We search 9 crystals of space group R3 for an effective electron mass of 3.4 mₑ, allowing a deviation of 0.1 mₑ. The calculations, one candidate at a time, use PBE in VASP 6.6.1. The crystal structures used here had been relaxed beforehand with PBEsol. Before starting, we gather the band gap of each candidate from earlier calculations in the following table.

| candidate | band gap (eV) |
|---|---|
| Al3InO6 | 3.78 |
| ScAlO3 | 4.45 |
| MgTiCdSnO6 | 2.64 |
| ZnCdSi2Se6 | 0.49 |
| AlInO3 | 2.68 |
| ZnCdSi2O6 | 3.08 |
| AlGaIn2O6 | 2.14 |
| ZnCdSi2S6 | 1.49 |
| Mg2TiSnO6 | 3.17 |

Earlier results for crystals of space group R3 show that those with a larger band gap mostly have a larger effective electron mass, and we use this to guide the choice of candidates. As a first candidate we take AlGaIn2O6, which gives 0.2 mₑ. The result lies below the target. Following the rule of thumb, we pick a crystal whose band gap is larger, namely ScAlO3 (4.45 eV), and obtain 3.4 mₑ. This is the crystal we wanted, found after two runs.